Search over share of As replaced by Sb for a specified density of In2AsP (P3m1)

At what share of As replaced by Sb does In2AsP (P3m1) have a density of 5.295 g/cm³, within 0.006 g/cm³? This is determined by calculation, using PBEsol in VASP 6.6.1. Calculations can only be run at the following settings: 0, 33.3, 66.7 and 100 %.

At 0 % the result is 5.205 g/cm³.

The initial run was made at a limit of the range, and its value is below the target. With only one side left to explore, the next run is 33.3 %. The result is 5.257 g/cm³.

Drawing a straight line through the two most recent results puts the target near 58 %. At 66.7 %, the closest available setting, the result is 5.295 g/cm³.

That is close enough to the target, and the search stops at this point.